This search asks which of 12 crystals that contain tellurium reaches a bulk modulus of 30.76 GPa, with a tolerance of 1.00 GPa. The calculations use PET-OMat-S+D3(BJ) in UPET and treat the candidates one by one. We can draw on earlier calculations here, since they give the mean nearest-neighbour distance of every candidate. The table that follows summarizes them.

```
candidate,mean nearest-neighbour distance (Å)
Zn4TeSe2S (P-42m),2.42
W2TeSe3 (Imm2),2.57
Bi2Sb4Te6Se3 (C2/m),2.99
CaTe2 (Pa-3),2.91
CaYScTe2Se2 (P2/m),2.79
Sc6Te7Se2 (C2/m),2.74
W2Mo2Te3Se5 (P3m1),2.58
In6Te3Se2S (Cm),2.72
Zn3TeS2 (P3m1),2.37
Re3Te2Se2Br (P-1),2.57
W4TeSe7 (Cm),2.55
In2AgAsTe2 (I-4m2),2.71
```

A helpful pattern comes from earlier results for crystals that contain tellurium: when the mean nearest-neighbour distance is larger, the bulk modulus is mostly lower. We use this to decide where to look. A first calculation for In2AgAsTe2 gives 45.99 GPa. This is too high, so we next try a crystal with a larger mean nearest-neighbour distance: CaTe2, whose mean nearest-neighbour distance is 2.91 Å. It gives 33.70 GPa. A linear estimate from the last two results gives a mean nearest-neighbour distance of about 2.96 Å. The closest remaining candidate is Bi2Sb4Te6Se3, at 2.99 Å. The result is 28.48 GPa. This is where the search finishes, and it finishes without finding the crystal we wanted. From what we have learned so far, and following the rule behind the search, its mean nearest-neighbour distance ought to fall between 2.91 Å and 2.99 Å. None of the remaining candidates has a mean nearest-neighbour distance in that interval, so no further runs are needed. For reference, the best result came from Bi2Sb4Te6Se3, at 28.48 GPa.